This entry seeks the pressure at which AlCo (CsCl type) has a change in volume per atom of -2.4 %. A deviation of 0.3 % is accepted. The runs use LDA in GPAW 26.7.0. The permitted settings are 5, 10, 15 and 20 GPa. Runs at other settings are not possible.

The first run, at 20 GPa, gives -7.7 %. The opening run used the extreme setting at one end. Its value lay below the target. The remaining candidates all lie on one side of it. Of these, 15 GPa comes next. It yields -6.1 %. Drawing a straight line through the last two results gives about 3.4 GPa. The closest setting available is 5 GPa. It yields -2.3 %. This value counts as a match for the target of -2.4 %. The search ends here.